Finding a target longitudinal speed of sound among crystals that contain arsenic

Which of 9 crystals that contain arsenic has a longitudinal speed of sound of 5.1 km/s, within 0.1 km/s? This is answered by calculating the longitudinal speed of sound of one candidate at a time, with SevenNet-0 in SevenNet. The search uses the mean atomic mass of each candidate, already known and given in this table.

| candidate | mean atomic mass (u) |
|---|---|
| Ga2AsP (R3m) | 61 |
| Ca2MgAsN (P4/mmm) | 39 |
| Zn2SiSnAs4 (Ama2) | 72 |
| In6Sb2AsP3 (Pm) | 92 |
| GaInAs2 (P-4m2) | 84 |
| ZnGeAs2 (P-4m2) | 72 |
| Ga3InSb2AsP (Cm) | 84 |
| Al5GaAs2N4 (P31m) | 34 |
| Tl2Ag2AsCl (Pmn2_1) | 122 |

Among crystals that contain arsenic, earlier results suggest that the longitudinal speed of sound mostly falls as the mean atomic mass rises. The search uses this to choose the next candidate. The search begins with ZnGeAs2, which gives 4.0 km/s. That is below the target. The next candidate therefore has a lower mean atomic mass: Ca2MgAsN, at 39 u, which gives 6.2 km/s. Drawing a straight line through the last two points gives a mean atomic mass of roughly 56 u for the target, and the nearest remaining candidate, Ga2AsP (61 u), yields 4.8 km/s. The closest result in this search was 4.8 km/s, for Ga2AsP. According to the results and the rule used to choose candidates, the wanted crystal would need a mean atomic mass between 39 u and 61 u. Among the candidates not yet tried, none lies in that range, so the search closes without a match.